The task is to find the share of Cd replaced by Zn at which Cd3Se2S (R3) has a density of 5.033 g/cm³. A deviation of 0.007 g/cm³ is allowed. Each run is a calculation with MACE-MPA-0, done in MACE. A calculation is possible at 0, 16.7, 66.7, 83.3 and 100 %, but at no other setting.

We start at 66.7 %. The result is 4.893 g/cm³. We are too low, but one run cannot show the way. The next run is at 100 %. It gives 4.729 g/cm³. A straight line through the last two runs reaches the target at about 38 %. The nearest setting available is 16.7 %. It gives 5.032 g/cm³. The result lies within the tolerance. We are done after three runs.